## Screening crystals of space group P3m1 for a target maximum zone-centre phonon frequency without LO shift

Problem: which of 9 crystals of space group P3m1 has a maximum zone-centre phonon frequency without LO shift of 324.8 cm⁻¹, to within 3.0 cm⁻¹? We calculate the maximum zone-centre phonon frequency without LO shift with PBEsol+D3 in SIESTA 5.4.2, one candidate at a time. Previous calculations have already given the mean nearest-neighbour distance of all candidates, summarised below.

```
candidate,mean nearest-neighbour distance (Å)
Ga2TeSe,2.50
Zn4TeS3,2.33
Al3SbAsP,2.45
Ga2In2Se3S,2.54
Al2BiAs,2.54
GaIn3Se4,2.61
Ga4TeSe2S,2.46
CdHgSeS,2.53
GaInP2,2.41
```

Previous results for crystals of space group P3m1 indicate that the maximum zone-centre phonon frequency without LO shift is mostly lower when the mean nearest-neighbour distance is larger. That helps us choose among the candidates.

1. Our first candidate, GaInP2, gives 363.1 cm⁻¹.
2. That is too high, so the next candidate has a larger mean nearest-neighbour distance: Ga4TeSe2S, with 2.46 Å. It gives 326.8 cm⁻¹.

That makes it the crystal we set out to find.